### Search of films with (110) faces that contain bromine for a wanted electron affinity

Which of these 12 films with (110) faces that contain bromine has an electron affinity of 2.99 eV, give or take 0.10 eV? One candidate at a time, PBEsol calculations in GPAW 26.7.0 answer that.

Based on earlier calculations, the candidates have the following band gap:

| candidate | crystal structure | film | band gap (eV) |
|---|---|---|---|
| Cs2Ga2Br3Cl3(110) | Fmm2 | 15.0 Å | 1.0 |
| TlBr(110) | rock salt | 13.9 Å | 2.3 |
| Cs2SnI4Br2(110) | Imm2 | 6.6 Å | 0.8 |
| Rb2Ag5Br7(110) | – | 14 Å, Rb at the surface | 0.8 |
| AgBr(110) | – | 14 Å, Ag at the surface | 0.6 |
| Cs2PtBr6(110) | Fm-3m | 3.8 Å | 1.8 |
| Cs5Br2Cl3(110) | – | 14 Å, Br at the surface | 4.1 |
| RbBr(110) | rock salt | 7.3 Å | 3.6 |
| CsBr(110) | CsCl type | 18.0 Å | 4.0 |
| H4BrN(110) | P-43m | 11.2 Å | 3.8 |
| CsBrF(110) | I4/mmm | 12.1 Å | 2.6 |
| NaBr(110) | rock salt | 4.2 Å | 4.0 |

Going by earlier results for films with (110) faces that contain bromine, those with a larger band gap mostly have a smaller electron affinity. This guides which one to try.

For Cs5Br2Cl3(110), the first candidate, the calculation gives 1.16 eV. To bring the value up, TlBr(110) is next, as its band gap is smaller (2.3 eV). The result is 2.99 eV. Close enough: this is the crystal that was wanted.